Search among films with (110) faces for a target electron affinity

Target: an electron affinity of 2.193 eV (within 0.100 eV) among 11 films with (110) faces. Candidates are calculated one at a time with HSE06 using VASP 6.6.1. Before these calculations, all structures had been relaxed with PBEsol. The following values of band gap come from earlier calculations on the candidates.

| candidate | crystal structure | film | band gap (eV) |
|---|---|---|---|
| Mg3HF5(110) | – | 10 Å, H at the surface | 4.9 |
| SrO(110) | rock salt | 5.4 Å | 2.1 |
| Cu5Br2Cl3(110) | – | 9 Å, Br at the surface | 2.6 |
| CdO(110) | rock salt | 6.7 Å | 0.6 |
| CuCl(110) | zinc blende | 11.2 Å | 3.1 |
| ZnCdTe2(110) | I-42d | 4.4 Å | 3.0 |
| AlSb(110) | zinc blende | 15.2 Å | 1.1 |
| PbS(110) | rock salt | 14.6 Å | 0.4 |
| ScInN2(110) | P4/mmm | 9.1 Å | 1.0 |
| AlCuTe2(110) | I-42d | 8.5 Å | 1.6 |
| CdCN2(110) | I-42d | 13.8 Å | 3.4 |

In earlier results for films with (110) faces, those whose band gap is larger mostly have a smaller electron affinity. The selection follows this rule, restricted to films with (110) faces. First candidate: Cu5Br2Cl3(110), giving 3.674 eV. Too high: the search moves to a larger band gap, choosing Mg3HF5(110) (4.9 eV). The result is 1.739 eV. This is too low, so a crystal with a smaller band gap is next: CdCN2(110), with 3.4 eV. It gives 3.252 eV. Search result: none. The expected band gap lies between 3.4 eV and 4.9 eV, according to the search rule and the values computed so far. None of the untried candidates has a band gap in this range. The closest value, 1.739 eV, belongs to Mg3HF5(110).